Which of 9 point defects in crystals that contain magnesium has a change in volume per atom of 0.9 %, to within 0.1 %? To answer this, the change in volume per atom is calculated for one candidate at a time, with PBEsol+D3 in SIESTA 5.4.2. Previous calculations provide the distance to the site's neighbours of each candidate, and the table below gathers them together.

```
candidate  crystal structure                                             defect  mean distance to neighbours (Å)
Mg3Se2S                P-3m1                                           8.33% Al                             2.66
MgCdSe2               P6_3mc                                             25% Br                             2.82
Mg2IBr3                 P3m1                                              25% S                             2.51
MgZnO2                Pmn2_1      25% Al, +2% biaxial strain in the (001) plane                             1.83
Mg2AsI                  P3m1  25% Te, −0.75% biaxial strain in the (0001) plane                             2.77
MgCdSeS                  R3m                                           14.3% Br                             2.78
MgBr2              CdI2 type   25% In, −0.5% biaxial strain in the (0001) plane                             2.83
MgHgS2                  P3m1                                           11.1% Ga                             2.34
MgZn4O5                I-4m2                                           12.5% Al                             1.81
```

Among point defects in crystals that contain magnesium, a larger distance to the site's neighbours has mostly gone together with a larger change in volume per atom in earlier results, and this is used to choose among the candidates.

First, Mg3Se2S with 8.33% Al is calculated, giving -0.2 %. The result is below the target. We therefore move to a larger distance to the site's neighbours and take MgCdSe2 with 25% Br (2.82 Å), which gives 8.3 %. Assuming a straight line through the last two results gives an estimated distance to the site's neighbours of 2.68 Å. Of the candidates still open, Mg2AsI with 25% Te, with 2.77 Å, is closest. It gives 0.9 %. That matches the target, 0.9 %, and the search ends here.